Among 10 crystals of space group Pmmm, one with a density within 0.100 g/cm³ of 8.334 g/cm³ is sought. Calculations with PBEsol in Quantum ESPRESSO are run for one candidate at a time.

The mean atomic mass is already known for every candidate and is listed below.

| candidate | mean atomic mass (u) |
|---|---|
| YGa3N4 | 44.3 |
| ZrTi2NbGe4 | 71.3 |
| AlFe2Cu | 50.6 |
| SrCaZrPtO6 | 51.0 |
| Ti2BrNF2 | 37.9 |
| Zr2GaRh | 88.8 |
| ZrTiO4 | 33.8 |
| SrSiGePbO6 | 49.2 |
| Ba2LaCu3O7 | 55.1 |
| Ti4AlGa3 | 53.5 |

Earlier results for crystals of space group Pmmm show that those with a higher mean atomic mass mostly have a higher density. This guides the choice of candidates.

1. A first calculation for ZrTi2NbGe4 yields a density of 7.140 g/cm³.
2. Since the value is below the target, a candidate with a higher mean atomic mass is chosen: Zr2GaRh, at 88.8 u. Its result is 8.401 g/cm³.

This crystal is the one that was looked for, found after two runs.